The target is a band gap of 8.3 eV with a tolerance of 0.1 eV, among 10 crystals that contain phosphorus. Calculations use r2SCAN in GPAW, one candidate at a time. Structure relaxation had been done beforehand with LDA.

The mean atomic mass of each candidate is already known:

| candidate | structure | mean atomic mass (u) |
|---|---|---|
| K5AuAsP | P6_3mc | 62.3 |
| TaWMoP3 | Amm2 | 92.3 |
| Ga4Sb2PN | I-4 | 70.9 |
| NaAg2PS4 | I-42m | 49.7 |
| BPO4 | P3_121 | 17.6 |
| Ga3InAs3P | Pm | 72.5 |
| NaAg2PS4 | P-42c | 49.7 |
| GaIn5As3P3 | Pm | 80.1 |
| GaP | R-3m | 50.3 |
| Al2Ga3As2P3 | Cm | 50.6 |

Among crystals that contain phosphorus, a higher mean atomic mass has mostly gone with a smaller band gap in earlier results, and the search uses this.

The first candidate is GaP, with a band gap of 1.0 eV. The value is too low. Moving to a lower mean atomic mass, we take NaAg2PS4 (I-42m), whose mean atomic mass is 49.7 u, and obtain 2.1 eV. Since the value falls short of the target, we pick BPO4, with a lower mean atomic mass of 17.6 u. Its result is 8.3 eV. This crystal is the one that was looked for, so the search ends after three runs.